The task was to find which of 14 crystals that contain carbon has a Young's modulus of 149.61 GPa, within 10.00 GPa. The Young's modulus was calculated for one candidate at a time with PET-OMat-S in UPET. Earlier calculations had given the following values of volume per atom for the candidates.

```
candidate   structure  volume per atom (Å³)
TaNb2C3          C2/c                 11.37
Hf3Nb3C2N4       C2/m                 11.55
Si9SnC2            Cm                 17.53
TiCrCN            R3m                  9.40
Ta2Nb2C3       I4/mmm                 12.67
HfTiC2         P6_3mc                 14.02
VInC2             R3m                 14.11
Ti5CN4           C2/m                  9.73
Na4PdPtC4       P-3m1                 18.61
Ta3CrCN3           Pm                 10.40
ZrGeSnC          P3m1                 20.18
Hf2V4C5          R-3m                 11.59
Si2Ge2PbC5        R3m                 12.68
Zn2Ni6C         Fm-3m                 10.80
```

Previous results for crystals that contain carbon had shown that a larger volume per atom was mostly accompanied by a lower Young's modulus, and the next pick was based on this.

The initial candidate, Hf3Nb3C2N4, yielded a Young's modulus of 355.13 GPa. The value was above the target. Na4PdPtC4 followed, with a larger volume per atom of 18.61 Å³, and yielded 58.95 GPa. The last two results, joined by a straight line, indicated a volume per atom of roughly 16.45 Å³. The next candidate was Si9SnC2 (17.53 Å³), giving 148.15 GPa. This crystal satisfied the criterion, and the search was closed.